Using SevenNet-0 in SevenNet, the longitudinal speed of sound is calculated for one candidate after another, in order to find which of 15 crystals that contain oxygen reaches 4.6 km/s within 0.1 km/s.

For each candidate, the already known mean atomic mass is listed below.

```
candidate	mean atomic mass (u)
NbAlO4 (Imm2)	30.6
Li2MgPbP2O8 (P-3)	31.1
Ba2ZrHfSO5 (Imma)	65.6
Li8SeS3O16 (P1)	17.4
NaBiO2 (R-3m)	66.0
MnIn4FeO8 (F-43m)	49.9
Sr2TiNbO6 (P4/mmm)	41.2
LuAlGa2O6 (R3)	43.7
VIrO3 (R3c)	58.2
In3AsO6 (R3)	51.5
Ba2CoReO6 (Fm-3m)	61.6
ScAl2SbO6 (R3)	31.7
KYHf2O6 (P4/mmm)	58.1
Sr2Ti2P2OF2 (I4/mmm)	43.0
HfWO4 (Pc)	71.1
```

Among crystals that contain oxygen, the longitudinal speed of sound has in earlier results mostly fallen as the mean atomic mass rises, and the search is guided accordingly. The first crystal calculated is NbAlO4, with a result of 7.3 km/s. The value is too high. Taking HfWO4 next, whose mean atomic mass is 71.1 u and thus higher, gives 4.5 km/s. As this agrees with the target value of 4.6 km/s within the tolerance, this crystal is the one sought.